Crystals of four elements: locating a crystal with a chosen density

This search covers 10 crystals of four elements. We seek a density of 8.763 g/cm³ within 0.200 g/cm³. Each candidate is calculated in turn with PBEsol in VASP. The mean atomic mass is known for every candidate. It is listed below.

\begin{tabular}{lr}
\hline
candidate & mean atomic mass (u) \\
\hline
Na2CdSiO4 (C222\_1) & 31.31 \\
Zr2HfV2N5 (R-3m) & 53.29 \\
Pr2TiZnO6 (Fm-3m) & 49.11 \\
ScAl3Cu2O8 (R-3m) & 27.21 \\
Al2In3As3P2 (R3m) & 68.51 \\
ZrHfN2F2 (P-4m2) & 55.95 \\
AlSb2As2N (I-4m2) & 72.39 \\
InAg9AuGe (Pm) & 112.94 \\
Mg4CdPdAs4 (Pm) & 61.57 \\
InNiCuSn (F-43m) & 88.94 \\
\hline
\end{tabular}

Among crystals of four elements, those with a higher mean atomic mass mostly have a higher density, according to earlier results. The search uses this trend. The first candidate is AlSb2As2N. Its density comes out at 5.136 g/cm³. Below the target, the search moves to a higher mean atomic mass and takes InAg9AuGe (112.94 u). This gives 10.980 g/cm³. A straight line through the last two results puts the target at a mean atomic mass of about 97.56 u. Of the remaining candidates, InNiCuSn comes nearest, at 88.94 u. It gives 8.648 g/cm³. The result is close enough to 8.763 g/cm³, so this is the crystal looked for.